**Selecting from crystals of space group P2_1/c that contain oxygen by maximum zone-centre phonon frequency without LO shift**

Aim: among 9 crystals of space group P2_1/c that contain oxygen, find one with a maximum zone-centre phonon frequency without LO shift of 786.52 cm⁻¹, within 20.00 cm⁻¹. Candidates are calculated one by one with PBEsol in the unnamed plane-wave code. Candidates with their known mean atomic mass:

| candidate | mean atomic mass (u) |
|---|---|
| YScAl2O6 | 28 |
| GeO2 | 35 |
| TiSiO4 | 23 |
| ScAl2InO6 | 31 |
| LiBiO3 | 53 |
| SiO2 | 20 |
| Ca2GeO4 | 31 |
| ZrSnO4 | 46 |
| CO2 | 15 |

The choice of candidate relies on earlier results for crystals of space group P2_1/c that contain oxygen, in which a higher mean atomic mass mostly came with a lower maximum zone-centre phonon frequency without LO shift.

The first candidate, YScAl2O6, gives 814.05 cm⁻¹. The result is too high. The next candidate is ScAl2InO6, with a higher mean atomic mass of 31 u. It gives 777.09 cm⁻¹. This crystal meets the target within tolerance, found after two runs. End of search.